Finding the pressure that gives MnNiSb (half-Heusler) its wanted Fermi velocity

We ask at which pressure the Fermi velocity of MnNiSb (half-Heusler) reaches 7.54 ×10⁵ m/s, within 0.07 ×10⁵ m/s, and answer this with calculations using PBEsol in VASP 6.6.1. Only the settings 0, 5, 10, 15 and 20 GPa enter the calculations, so the answer must come from among them.

At 20 GPa, the first calculation yields 6.78 ×10⁵ m/s. The initial run, at the extreme setting, undershoots. Since nothing lies further out, the search continues inward with 15 GPa, which returns 7.12 ×10⁵ m/s. The two most recent runs define a straight line that meets the target at about 8.8 GPa. The run at 10 GPa, the nearest available setting, gives 7.57 ×10⁵ m/s. This meets the target of 7.54 ×10⁵ m/s within the tolerance, so no further runs are needed.